### The uniaxial stress of ZrCoBi (half-Heusler) as a function of strain along [110] under uniaxial stress

At what strain along [110] under uniaxial stress does the uniaxial stress of ZrCoBi (half-Heusler) reach −2.56 GPa within 0.20 GPa? Runs with PBEsol in VASP 6.6.1 settle this. Calculations are available only at -1.5, -0.75, +0.75 and +1.5 %, so the answer must be chosen from these settings.

In the first run, at +0.75 %, the value obtained is 1.21 GPa. It is known that more stretching needs more tensile stress. The present value is too high, so the search moves to −0.75 % and obtains −1.23 GPa.

A straight line through the two latest results gives about −1.57 % for the target. The nearest available setting, −1.5 %, yields −2.48 GPa. This meets the target of −2.56 GPa within the tolerance, and no further runs are needed.